**Finding the share of Al replaced by Ga at which Al3SbAs2 (Imm2) reaches a target density**

We seek the share of Al replaced by Ga at which the density of Al3SbAs2 (Imm2) reaches 4.1 g/cm³ within 0.1 g/cm³, using calculations with r2SCAN in VASP. Runs exist for 0, 16.7, 50, 83.3 and 100 % and for no other setting.

The first run, at 100 %, gives 5.4 g/cm³.

The first run used an extreme setting and gave a value above the target, so only settings on one side remain. The next is 83.3 %, which gives 5.1 g/cm³.

A linear estimate from the last two runs puts the target at about 28 %. The nearest setting available is 16.7 %, which gives 4.2 g/cm³.

This meets the target within tolerance, which ends the search.